Target: a Debye temperature of 917.6 K, within 30.0 K. The candidates are 11 crystals of space group P3m1 that contain nitrogen. Their Debye temperature is calculated one by one with PBE in CP2K.

The table below gives the known mean atomic mass of each candidate.

```
candidate  mean atomic mass (u)
B2PN                      16.65
YGaN2                     46.66
InSbAsN                   81.38
AlBPN                     20.69
GaIn2Sb2N                 92.81
GaBPN                     31.38
B3AsPN                    25.39
GaInAsN                   68.37
GaAlN2                    31.18
WPN                       76.27
NbCrCN                    42.73
```

Earlier results for crystals of space group P3m1 that contain nitrogen show a trend. Those with a higher mean atomic mass mostly have a lower Debye temperature. This guides the choice. The rule applies only to crystals of space group P3m1 that contain nitrogen.

The opening candidate is NbCrCN, with a result of 815.6 K.

That is too low. The next candidate has a lower mean atomic mass. It is GaAlN2, with a mean atomic mass of 31.18 u. It gives 729.2 K.

The value for GaAlN2 lies further off than before. Other things besides the mean atomic mass matter. The search proceeds. Since the value was too low, I went for B2PN, with a lower mean atomic mass of 16.65 u. It came out at 1226.2 K.

The last two results suggest, on a straight line, a mean atomic mass of about 25.67 u. The nearest candidate still open is B3AsPN (25.39 u). Its result is 693.5 K.

The last two results define a straight line. It reaches the target at a mean atomic mass of roughly 21.71 u. AlBPN, at 20.69 u, is the nearest remaining crystal. It yields 917.7 K.

It matches the target of 917.6 K. The search stops after five runs.